What share of Ir replaced by Rh gives AlIr (CsCl type) the wanted mean nearest-neighbour distance

Target for AlIr (CsCl type): a mean nearest-neighbour distance of 2.6109 Å, within 0.0006 Å. I vary the share of Ir replaced by Rh and calculate each setting with PBE in VASP. The settings available to me are 0, 33.3, 66.7 and 100 %, and no others.

Starting point: 33.3 %, giving 2.6032 Å. Too low. With a single run I cannot tell the direction, so I make a second run at 66.7 %, which gives 2.6010 Å. That went the wrong way, so I try 0 %, on the other side. It gives 2.6113 Å. That is within the tolerance, so I stop here after three runs.